The question is which share of S replaced by Se gives CdS (zinc blende) a volume per atom of 28.265 Å³, within a tolerance of 0.200 Å³. Each step is a calculation with PBEsol, carried out in VASP. Because runs can only be performed at 0, 25, 50, 75 and 100 %, the question comes down to choosing among these settings.

A first calculation at 25 % yields 25.631 Å³. This result is below the target, and one run alone cannot show which way the setting should move, so the next run is made at 75 %, giving 27.342 Å³. Heading the right way but not yet far enough, the search pushes on to 100 %, where the result is 28.240 Å³. The result sits close enough to the target to count as a hit, and the search finishes after three runs.